# Crystals of space group P2_1: crystal with a given band gap

Of 8 crystals of space group P2_1, one with a band gap of 0.7 eV, within 0.1 eV, is sought. Each candidate is calculated in turn with rev-vdW-DF2 in Quantum ESPRESSO 7.5.

Candidates and their known mean atomic mass:

| candidate | mean atomic mass (u) |
|---|---|
| GaAsP2Se6 | 68.0 |
| GaAsP2Te6 | 97.2 |
| GeSn3O4 | 61.6 |
| Ge4Se3S | 69.9 |
| Pd2TeSe3 | 96.2 |
| Pd2Se3S | 80.3 |
| GaAsP2S6 | 39.9 |
| PdPtSe3S | 95.1 |

Among crystals of space group P2_1, a higher mean atomic mass has mostly gone with a smaller band gap in earlier results. The choice of candidate follows this trend. Run 1, GeSn3O4: 1.5 eV. Above the target, so the choice moves to a higher mean atomic mass. Pd2TeSe3 (96.2 u) gives 0.0 eV. The last two results, joined by a straight line, place the target near a mean atomic mass of 80.1 u. Pd2Se3S, with 80.3 u, comes nearest and gives 0.0 eV. Since the last result is too low, the next candidate has a lower mean atomic mass: GaAsP2Se6, at 68.0 u, giving 0.6 eV. The target is 0.7 eV, and this crystal meets it. Total: four runs.